### Screening films that contain niobium for a chosen density of states near the Fermi level

Among 11 films that contain niobium, I searched for one with a density of states near the Fermi level within 0.02 states/eV per atom of 0.46 states/eV per atom, calculating the candidates one at a time with r2SCAN in VASP.

The table below lists the mean nearest-neighbour distance of each candidate, taken from earlier calculations.

| candidate | crystal structure | film | mean nearest-neighbour distance (Å) |
|---|---|---|---|
| HfNbO4(100) | P-42_1m | 4.8 Å | 1.906 |
| TaNbC2(11-20) | P-6m2 | 7.4 Å | 2.081 |
| NbC(001) | rock salt | 8.9 Å | 2.139 |
| NbW4(110) | I4/mmm | 6.7 Å | 2.690 |
| Nb3CN2(001) | Immm | 9.4 Å | 2.124 |
| NbMo(110) | CsCl type | 6.8 Å | 2.749 |
| Ta2NbSi6(001) | C222 | 19.7 Å | 2.576 |
| NbVC(11-20) | P3m1 | 4.5 Å | 2.018 |
| Ta5NbN6(10-10) | P-62m | 9.0 Å | 2.025 |
| Nb2VCN2(001) | I4/mmm | 20.0 Å | 2.093 |
| NbWSi2Ge2(100) | C2/m | 4.1 Å | 2.527 |

For films that contain niobium, earlier results indicate that a larger mean nearest-neighbour distance mostly goes with a higher density of states near the Fermi level, and I chose the candidates with this in mind. The first candidate is Nb2VCN2(001), and its density of states near the Fermi level comes out as 0.52 states/eV per atom. That is too high, so I turned next to a crystal with a smaller mean nearest-neighbour distance: Ta5NbN6(10-10), whose mean nearest-neighbour distance is 2.025 Å. It gives 0.25 states/eV per atom. A straight line through the last two results puts the target at a mean nearest-neighbour distance of about 2.078 Å. Of the remaining candidates, TaNbC2(11-20) comes closest (2.081 Å), and it gives 0.45 states/eV per atom. This is the crystal sought, with a value that matches 0.46 states/eV per atom within the tolerance.